### Which of the crystals that contain gallium reaches the target lattice thermal conductivity at 300 K

The target is a lattice thermal conductivity at 300 K of 23.4 W/(m K), within 5.0 W/(m K), among 13 crystals that contain gallium. We evaluate the candidates singly with PET-MAD-S 1.6 in UPET 0.3.1. The table lists the mean atomic mass of each candidate, which is already known.

| candidate | structure | mean atomic mass (u) |
|---|---|---|
| Ga3AlN4 | P3m1 | 37 |
| Ga2In3P5 | Imm2 | 64 |
| Ga2InP3 | P3m1 | 58 |
| Al2GaInP4 | R3m | 45 |
| Ga2InBi2As | I-4m2 | 125 |
| AlGa2InAs4 | P3m1 | 73 |
| Al4GaN5 | R-3m | 25 |
| ZnGaNO | Pmc2_1 | 41 |
| AlGa2InP4 | P3m1 | 51 |
| Al2GaInN4 | R3m | 37 |
| GaAl3N4 | R3m | 26 |
| Ga2InSb2P | P3m1 | 88 |
| GaIn6P7 | R3m | 70 |

Earlier work on crystals that contain gallium shows the lattice thermal conductivity at 300 K mostly falling as the mean atomic mass rises, so candidates with a higher mean atomic mass are expected to have a lower lattice thermal conductivity at 300 K.

For Al2GaInN4, the first candidate, we obtain a lattice thermal conductivity at 300 K of 68.6 W/(m K).

Too high. The next candidate, Ga2In3P5, has a higher mean atomic mass (64 u) and yields 35.3 W/(m K).

From a linear estimate, the target lies at a mean atomic mass of about 74 u. Among the candidates left, AlGa2InAs4 is closest with 73 u, giving 20.9 W/(m K).

The search therefore ends with this crystal after three runs.